**Tuning the mean nearest-neighbour distance of TiZnO3 (R-3) by biaxial strain in the (0001) plane**

Target: a mean nearest-neighbour distance of 1.9210 Å for TiZnO3 (R-3), to within 0.0020 Å. Variable: biaxial strain in the (0001) plane. Calculations: r2SCAN, the unnamed code. Calculations are available only at -1.2, 0, +1.2 and +2.4 %.

The first run, at 0 %, gives 1.9005 Å. The result is too low. The next setting, +2.4 %, was taken on the side indicated by the fact that stretching a crystal usually moves its atoms apart. It gave 1.9210 Å. This satisfies the tolerance for the target value 1.9210 Å, and the search ends after two runs.